The volume per atom of NiCu2Ag3Sn2 (R3m) is to be brought to 14.9 Å³ (tolerance 0.1 Å³) by varying the pressure. Each run uses PET-OMat-S in UPET 0.3.1. Only the following settings are open for runs: 0, 4, 8, 12 and 16 GPa.

At 12 GPa the first run gives 15.2 Å³. So far the value is too high. The next run uses 16 GPa, chosen because pressure lowers the volume per atom. It gives 14.8 Å³. The target was 14.9 Å³, and this result is within tolerance. Done. By interpolation between the runs, the exact value 14.9 Å³ corresponds to about 15.00 GPa.